Selecting from crystals that contain titanium by volume per atom

We look for a crystal among 14 crystals that contain titanium with a volume per atom of 15.1 Å³, to within 0.6 Å³. Each candidate is calculated separately, using rev-vdW-DF2 in CP2K. For every candidate, the mean atomic mass is known beforehand and given below.

```
candidate       structure  mean atomic mass (u)
TiTa            CsCl type                 114.4
TiTaCu2Ag            I4mm                  92.8
TiGeO4             P2_1/c                  30.7
Ti2CN                R-3m                  30.4
Hf3TiTe8             R-3m                 133.7
Ti3SnS8             P-4m2                  43.2
La2Ti2O7           Cmc2_1                  44.1
HfTiSn2Se3S5           Pm                  71.7
TiGe          zinc blende                  60.2
TiAl3              I4/mmm                  32.2
HfTiNb2N4            P2/m                  58.5
TiNbN2           I4_1/amd                  42.2
TiGa5Co            P4/mmm                  65.1
Ba2ZrTiS6           P-3m1                  60.6
```

The search is guided by a trend seen in earlier results for crystals that contain titanium. Those with a higher mean atomic mass mostly also have a larger volume per atom.

1. The first candidate is HfTiNb2N4, and its volume per atom comes out as 10.6 Å³.
2. The result is below the target. We move to a crystal with a higher mean atomic mass, HfTiSn2Se3S5 at 71.7 u, and obtain 23.4 Å³.
3. A linear estimate based on the last two results points to a mean atomic mass of about 63.1 u. The nearest candidate still available is TiGa5Co, with 65.1 u. It gives 15.3 Å³.

Since this matches 15.1 Å³ within the tolerance, the search ends with this crystal.